To find the pressure at which LiPN2 (I-42d) has a basal-plane lattice thermal conductivity at 300 K of 67.54 W/(m K) (within 2.00 W/(m K)), I ran PBEsol calculations in VASP 6.6.1. Calculations can only be done at 0, 5, 10, 15 and 20 GPa.

I started at 0 GPa, which gives 39.26 W/(m K).

The first result, taken at the outermost setting, was under the target. The search can only move one way from there, so 10 GPa followed, giving 59.19 W/(m K).

Drawing a straight line through the last two results gives roughly 14.2 GPa. The next run is at 15 GPa, the nearest available setting, and gives 66.15 W/(m K).

This is close enough to 67.54 W/(m K), and the search ends after three runs.

Below is each run in turn, in the same order as in the text above.

| pressure (GPa) | basal-plane lattice thermal conductivity at 300 K (W/(m K)) |
|---|---|
| 0 | 39.26 |
| 10 | 59.19 |
| 15 | 66.15 |